The question was which of 11 crystals with the half-Heusler structure that contain antimony has an elastic constant C11 of 188.11 GPa, to within 8.00 GPa. I calculated the elastic constant C11 for one candidate at a time with PBEsol in VASP.

The table below gives the mean nearest-neighbour distance for each candidate, taken from earlier calculations.

| candidate | mean nearest-neighbour distance (Å) |
|---|---|
| NbFeSb | 2.55 |
| VRuSb | 2.59 |
| MnIrSb | 2.61 |
| ScPdSb | 2.73 |
| TbNiSb | 2.72 |
| VFeSb | 2.48 |
| MgAuSb | 2.79 |
| MgCuSb | 2.67 |
| InNiSb | 2.68 |
| YPdSb | 2.82 |
| ZrRuSb | 2.72 |

Past results for crystals with the half-Heusler structure that contain antimony show the mean nearest-neighbour distance and elastic constant C11 moving in opposite directions for the most part, with a larger mean nearest-neighbour distance generally meaning a lower elastic constant C11. That shaped the order of the search.

The first candidate was NbFeSb, with an elastic constant C11 of 341.51 GPa.

That is too high, so the next candidate had a larger mean nearest-neighbour distance: MgAuSb, at 2.79 Å. It gave 104.71 GPa.

That is too low, so the next candidate had a smaller mean nearest-neighbour distance: MgCuSb, at 2.67 Å. It gave 116.47 GPa.

Too low, so I moved to a crystal with a smaller mean nearest-neighbour distance, namely VRuSb (2.59 Å), which gave 254.78 GPa.

A straight line through the last two results puts the target at a mean nearest-neighbour distance of about 2.63 Å. Of those left, MnIrSb comes nearest with 2.61 Å, and it gave 208.24 GPa.

No luck, I'm sorry to say. The search is done, and whilst the results and the guiding rule suggest a mean nearest-neighbour distance somewhere from 2.61 Å to 2.67 Å, there isn't an untried candidate within those bounds. Of everything tested, MnIrSb came nearest, at 208.24 GPa.